Which biaxial strain in the (001) plane brings the mean nearest-neighbour distance of CaHoPd2 (Heusler) to 3.020 Å, within 0.003 Å? Calculations with PET-OMat-S, carried out in UPET, settle this. Calculations can be run only at the settings -1.5, 0, +1.5 and +3 %.

At 0 %, the calculation yields 3.036 Å.
The current value is too high. Since stretching a crystal usually moves its atoms apart, the setting should move accordingly. The next run uses −1.5 %. Its value is 3.021 Å.
With this result the target is met within the tolerance. In total the search took two runs.